# Ti3CrN4 (P4/mmm): locating a target density of states near the Fermi level as a function of share of Ti replaced by Hf

The share of Ti replaced by Hf at which the density of states near the Fermi level of Ti3CrN4 (P4/mmm) reaches 0.43 states/eV per atom, within 0.01 states/eV per atom, is determined from PBEsol calculations performed with VASP. The search was confined to the discrete settings 0, 16.7, 50, 83.3 and 100 %.

At 83.3 %, a value of 0.37 states/eV per atom is obtained. A value below the target is obtained, so a second point is required to establish the trend. At 16.7 %, 0.43 states/eV per atom results. The tolerance is therefore satisfied, and the search was completed after two runs.